The aim here is to find the biaxial strain in its plane at which GeSnBi4Se8 (single layer) has a band gap of 0.218 eV, within 0.030 eV. The band gap was calculated with mTASK in VASP. Before these calculations, the structures were relaxed with a different method, r2SCAN+D3(BJ). Runs could be performed only at 0, +1, +2 and +4 %.

The first run, at +1 %, gives 0.371 eV. This lies above the target. To learn in which direction the value changes, a second run was made at +4 %, giving 0.000 eV. Fitting a straight line to the last two points gives an estimate of about +2.2 %. The next run is at the nearest available setting, +2 %, and gives 0.227 eV. With this, the target of 0.218 eV is met within the tolerance, and the search is finished after three runs.